The aim was to find, among 9 films with (110) faces, a crystal with an ionisation energy of 5.286 eV within 0.050 eV. Calculations used HSE06+D3(BJ) in VASP, one candidate after another. All structures were first relaxed with r2SCAN. For each candidate, the band gap is known from earlier calculations, as shown in the following table.

```
candidate	crystal structure	film	band gap (eV)
RbKIBr(110)	P4/mmm	13.8 Å	5.08
CdGeAs2(110)	I-42d	8.4 Å	1.24
LiGe2N3(110)	Cmc2_1	4.8 Å	3.42
CdO(110)	zinc blende	5.4 Å	1.92
InAs(110)	zinc blende	10.7 Å	1.29
Ca2AuN(110)	Cmcm	10.3 Å	0.26
BeSnAs2(110)	I-42d	15.8 Å	0.96
CdSnAs2(110)	I-42d	8.7 Å	1.25
MgO(110)	zinc blende	11.4 Å	4.43
```

For films with (110) faces, earlier results show that the ionisation energy is mostly higher where the band gap is larger. The search made use of this.

CdO(110) was calculated first. It gives 6.352 eV.

To lower the result, we chose BeSnAs2(110), whose band gap is smaller (0.96 eV). This gives 5.277 eV.

The result is within the tolerance, so the search ends with this crystal after two runs.